We look for the pressure that brings the mean nearest-neighbour distance of W3MoO12 (I4mm) to 1.810 Å, within 0.001 Å, calculating each setting with PBEsol in VASP. The settings available for the runs are 0, 3, 6 and 12 GPa, and no others.

Run one is at 0 GPa. It gives 1.826 Å. Our value is too high, and pressure usually brings the atoms closer together. The search therefore moves to 3 GPa, where we get 1.823 Å. We keep going in the same direction, to 12 GPa, since the last step did not go far enough. The result is 1.810 Å. The value lies within the tolerance of the target, so no further runs are needed.